Calculations with SCAN in VASP are used, one candidate at a time, to find which of 10 films with (10-10) faces has an electron affinity of 3.1 eV to within 0.1 eV. All calculations start from structures relaxed earlier with PBEsol. Listed in the following table is the band gap of each candidate, as obtained in earlier calculations.

```
candidate           crystal structure                     film  band gap (eV)
BP(10-10)                    wurtzite                   11.0 Å            0.8
LiIO3(10-10)                     P6_3                    4.7 Å            4.8
AlN(10-10)                   wurtzite                   16.2 Å            3.2
ScAl5SeC3S2(10-10)                  –  10 Å, Sc at the surface            1.8
HgS(10-10)                     P3_221                   11.9 Å            1.8
Mg2ZnO3(10-10)                  P-3m1                   10.4 Å            0.3
CdPbS2(10-10)                    R-3m                    3.5 Å            0.8
Ge(10-10)                    P6_3/mmc         13.9 Å, H-capped            0.6
AlAs(10-10)                  wurtzite                   17.4 Å            1.8
Al6SeC3S2(10-10)                    –  10 Å, Al at the surface            1.9
```

For films with (10-10) faces, earlier results indicate that a larger band gap usually comes with a smaller electron affinity. The search uses this as a guide. With BP(10-10) as the first candidate, the result is 4.5 eV. The result is too high, so the next candidate should have a larger band gap: AlN(10-10), at 3.2 eV, which gives 2.7 eV. To bring the value up, the next candidate is Al6SeC3S2(10-10), whose band gap is smaller at 1.9 eV. The result is 3.1 eV. Here the tolerance is met, and this crystal is the one that was looked for.